The Young's modulus across crystals that contain gallium and the search for a target value

We search 12 crystals that contain gallium for one with a Young's modulus of 82 GPa to within 1 GPa. Candidates are calculated one after another using GFN1-xTB in tblite 0.8.0.

The volume per atom of each candidate is known from earlier calculations and is listed in the following table.

```
candidate,structure,volume per atom (Å³)
Al3GaAs2P2,Pm,21.78
Ga2InAsP2,Cc,23.64
Ga4SbAsP2,Amm2,24.33
AlGa5SbAs5,P3m1,24.50
Ga3BiN4,Pm,14.39
GaInAsP,P3m1,24.39
Ga3As2P,I-4m2,23.47
Al3Ga5As4P4,Cm,22.46
AlGa4As5,Cm,23.59
Al4GaAs5,Imm2,22.14
Al2Ga3SbAs4,R3m,23.95
Ga5InP6,Cm,22.91
```

Among crystals that contain gallium, a larger volume per atom has mostly gone together with a lower Young's modulus in earlier results, and the choice of candidates is guided by this.

A first calculation for AlGa4As5 yields 74 GPa. This is too low, so a crystal with a smaller volume per atom comes next: Al3GaAs2P2, whose volume per atom is 21.78 Å³. It gives 87 GPa. A straight line through the last two results puts the target at a volume per atom of about 22.48 Å³. Of the crystals left, Al3Ga5As4P4 comes nearest, with 22.46 Å³, and gives 82 GPa. This value agrees with the target of 82 GPa within the tolerance, so this crystal is the one looked for.